Value of the biaxial strain in the (110) plane for a chosen density in HfPtGe (half-Heusler)

Calculations with PBEsol in Quantum ESPRESSO are used to find the biaxial strain in the (110) plane that brings the density of HfPtGe (half-Heusler) to 12.703 g/cm³, within 0.020 g/cm³. Calculations are available only at the following settings: -1, 0, +1 and +2 %.

The first run, at 0 %, gives 12.977 g/cm³. It is known that stretching a crystal usually lowers its density. As the value is too high, the search moves to +2 % and obtains 12.696 g/cm³. The result meets the target of 12.703 g/cm³ within the tolerance, so no further run is needed. The search took two runs. By interpolation, the setting for exactly 12.703 g/cm³ is about +1.95 %.